### Finding the biaxial strain in the (001) plane that gives NiSi (Pnma) the mean nearest-neighbour distance we want

Which biaxial strain in the (001) plane gives NiSi (Pnma) a mean nearest-neighbour distance of 2.270 Å, to within 0.001 Å? We find out by calculating with PET-OMat-S in UPET. The settings we can actually compute are -3, -2, -1 and 0 %, and that is the full list.

We begin with 0 %, which gives 2.288 Å. Right now we are too high. Here the physics helps: stretching a crystal usually moves its atoms apart. That points us to -1 %, which gives 2.281 Å. We take a linear estimate through the last two runs: about -2.6 %. The nearest available setting, -3 %, gives 2.270 Å. We now hit 2.270 Å within the tolerance, which finishes the search after three runs.

Let's put every run in one table, in the order we made them.

| strain (%) | mean nearest-neighbour distance (Å) |
|---|---|
| 0 | 2.288 |
| -1 | 2.281 |
| -3 | 2.270 |